Target: a mean nearest-neighbour distance of 2.8399 Å ± 0.0070 Å for K3AuO (Pm-3m), by adjusting the share of K replaced by Rb. Calculations: PBEsol, ABINIT 10.8.3. Only the settings 0, 33.3, 66.7 and 100 % are available for runs.

The first run, at 66.7 %, gives 2.8848 Å.

The result lies above the target. To find the direction, a second run at 0 % follows, giving 2.8131 Å.

A linear estimate from the last two points puts the target near 25 %. We run at 33.3 %, the closest setting, and get 2.8401 Å.

That is close enough to the target of 2.8399 Å, and no further runs are needed.